Worked problem: a target ionisation energy among films with (010) faces

Sought is a crystal among 11 films with (010) faces whose ionisation energy lies within 0.09 eV of 6.12 eV. Calculations use PBE+D3 in VASP 6.6.1, one candidate after another. The crystal structures were relaxed beforehand with another method, PBE.

From earlier calculations, the candidates have the band gaps shown in the table.

```
candidate             crystal structure                     film  band gap (eV)
LiInSe2(010)                     Pna2_1                    8.6 Å            1.9
AlGaInAs3(010)                        –  10 Å, As at the surface            0.8
BaPSe3(010)                      P2_1/c                    8.1 Å            0.1
Mg2ZnCdO4(010)                     Amm2                   16.0 Å            1.0
Al5Ga5In5Sb6As9(010)                  –  10 Å, Sb at the surface            0.3
Si2GeN4(010)                     P2_1/m                    6.0 Å            1.5
Al3InSb2P2(010)                      Cm                   10.6 Å            0.9
Cd2SnO4(010)                       Pbam                   10.1 Å            0.7
GeSnO4(010)                        Cmmm                   13.3 Å            0.8
SiGeN2O(010)                         Cm                    6.0 Å            1.8
Al5Ga5In5As9P6(010)                   –   10 Å, P at the surface            0.8
```

Earlier results for films with (010) faces show that those with a larger band gap mostly have a higher ionisation energy. This guides the choice of the next candidate. First comes Cd2SnO4(010). Its ionisation energy is 5.89 eV. Below the target: a larger band gap is needed, and AlGaInAs3(010), at 0.8 eV, gives 4.95 eV. Contrary to expectation, the value for AlGaInAs3(010) lies further from the target. Clearly more than band gap matters, so the search goes on. To bring the value up, Si2GeN4(010) is taken next, since its band gap is larger (1.5 eV). The result is 6.17 eV. This is the crystal that was looked for, so the search ends here.